### Ce (fcc) and isotropic strain: a step-by-step search for a wanted pressure

Our question is at what isotropic strain the pressure of Ce (fcc) reaches 9 GPa, allowing a tolerance of 1 GPa. To answer it, we run calculations with PBEsol in the unnamed plane-wave code. Only -4.66, -1.95, -0.61 and +0.86 % are available as settings for the runs, and any answer must be chosen from among them.

At -1.95 %, the starting point of the search, the result is 3 GPa. With a value that is too low, we can use what physics tells us to pick the next setting. In this case compressing the lattice raises the pressure, which points toward -4.66 %, and that setting gives 10 GPa. This is close enough to 9 GPa to count as a match, so no further runs are needed. In total we made two runs.